For InCu7O4 (C2/m), the biaxial strain in the (001) plane is varied until the band gap is within 0.007 eV of 0.653 eV. The runs use r2SCAN in GPAW 26.7.0. Results can be obtained for 0, +0.75, +1.5 and +2.25 %, and for no setting in between or beyond.

The first run, at 0 %, gives 0.520 eV. Starting from an extreme setting gave a value that is too low. That leaves settings on one side only, and the next run, with +1.5 %, gives 0.613 eV.

A straight line through the last two runs reaches the target at about +2.15 %. The nearest available setting is +2.25 %, which gives 0.655 eV. The result lies close enough to the target of 0.653 eV, so no further run is needed.